Locating a prescribed mean nearest-neighbour distance within crystals that contain zirconium

Which of 15 crystals that contain zirconium has a mean nearest-neighbour distance of 2.4458 Å, within 0.0300 Å? The mean nearest-neighbour distance is calculated with PET-OMat-S in UPET, one candidate at a time. Candidates, with their mean atomic mass as already known:

```
candidate           mean atomic mass (u)
Zr2TiTaSi8 (C222)                  53.00
ZrGa2Fe2 (I4/mmm)                  68.47
ZrHf2NbO8 (Pmm2)                   55.76
Zr4In2CN (P-3m1)                   77.57
Zr2HfTiSi4 (Pmm2)                  65.14
ZrInCoAu (P4mm)                   115.49
ZrNiRuSi2 (I-4m2)                  61.43
ZrTiSi3Ge (C2)                     49.33
Zr4Si3Ge (P2/m)                    65.22
ZrTi2TaSi8 (C222)                  49.38
ZrHfTi2N4 (P2/m)                   52.68
BaSrZrHfO6 (F-43m)                 59.07
Zr2HfMoB8 (Pmmm)                   45.28
ZrHf2SiO8 (I-4m2)                  50.36
Ba2ZrTe4 (I4/mmm)                 125.18
```

Earlier results for crystals that contain zirconium show that those with a higher mean atomic mass mostly have a larger mean nearest-neighbour distance. This guides the choice of candidates.

The search starts with Zr4In2CN, which gives 2.5042 Å.

The result exceeds the target. Next comes Zr4Si3Ge, whose mean atomic mass is lower at 65.22 u. Result: 2.7270 Å.

Contrary to the rule of thumb, Zr4Si3Ge lies further from the target. Factors other than the mean atomic mass play a part. The search goes on. Since the value is above the target, the search moves to a lower mean atomic mass. Zr2HfMoB8, at 45.28 u, yields 2.0314 Å.

Fitting a straight line to the last two points places the target near a mean atomic mass of 57.16 u. ZrHf2NbO8, with 55.76 u, is nearest among those left and yields 2.0733 Å.

The result falls short of the target. Next comes Zr2HfTiSi4, whose mean atomic mass is higher at 65.14 u. Result: 2.6877 Å.

By a linear estimate, the target corresponds to a mean atomic mass of about 61.45 u. Among the remaining crystals, ZrNiRuSi2 at 61.43 u is closest. It gives 2.4552 Å.

This matches 2.4458 Å within the tolerance. The search ends here.